## Crystals that contain iridium: identification of a crystal with a target maximum zone-centre phonon frequency without LO shift

Target: a maximum zone-centre phonon frequency without LO shift of 543.8 cm⁻¹, within 20.0 cm⁻¹. Candidates: 9 crystals that contain iridium. Method: GFN1-xTB in tblite 0.8.0, one candidate per run. Values of mean nearest-neighbour distance for each candidate, from earlier calculations, are listed below.

| candidate | structure | mean nearest-neighbour distance (Å) |
|---|---|---|
| Ir7W | Fm-3m | 2.7844 |
| AlIr7 | Fm-3m | 2.7269 |
| Ir7Sb | Fm-3m | 2.7153 |
| IrRu3O8 | Cmmm | 1.9082 |
| Co3IrSi4 | R3 | 2.4003 |
| TiIr7 | Fm-3m | 2.7655 |
| IrRu3O8 | P2/m | 1.8995 |
| IrRu3O8 | C2/m | 1.9049 |
| NiIr11 | P-6m2 | 2.7503 |

Among crystals that contain iridium, a larger mean nearest-neighbour distance has mostly been found together with a lower maximum zone-centre phonon frequency without LO shift in earlier results. This trend is used to select candidates. AlIr7 is calculated first and gives 270.6 cm⁻¹. Too low. Moving to a smaller mean nearest-neighbour distance, the next run is IrRu3O8 (C2/m) (mean nearest-neighbour distance 1.9049 Å), with a result of 557.5 cm⁻¹. This crystal is the one sought, and the search ends.